For Zn3CdS4 (P3m1), I searched for the biaxial strain in the (0001) plane that gives a mean nearest-neighbour distance of 2.3403 Å, within 0.0010 Å. The runs used PET-OMat-S+D3(BJ) in UPET 0.3.1. Any run would have to use one of -1.5, 0, +1.5 and +3 %.

At 0 %, the first result is 2.3495 Å. The current value is too high. The relevant fact here is that stretching a crystal usually moves its atoms apart. Following it, the next setting is -1.5 %. That run gives 2.3408 Å. That is close enough to the target of 2.3403 Å, and I stopped there.